# Screening crystals of space group R3m that contain nitrogen by elastic constant C33

Here we go through 9 crystals of space group R3m that contain nitrogen, calculating the elastic constant C33 of one at a time with PET-OMat-S in UPET, until one reaches 244.30 GPa within 6.00 GPa.

From earlier calculations, the candidates have the following formation energies.

```
candidate   formation energy (eV/atom)
Y2Sc2InN5                      -1.4111
Zr2Ti2VN5                      -1.5906
MgGeN2                         -0.4250
TiNb4CN4                       -1.0192
CoCu3N                          0.4116
Sc4AlIn2N7                     -1.1674
Al3CoN                         -0.1624
Hf3V2CN4                       -1.3211
TaNb2VN4                       -0.9516
```

For crystals of space group R3m that contain nitrogen, earlier results suggest that as the formation energy rises, the elastic constant C33 tends to fall. That helps in choosing which candidate to try.

Our first choice is TaNb2VN4, with a result of 345.49 GPa. This is too high, so we go to a crystal with a higher formation energy: Al3CoN, whose formation energy is -0.1624 eV/atom. It gives 246.75 GPa. The search ends here, since this crystal is the one sought.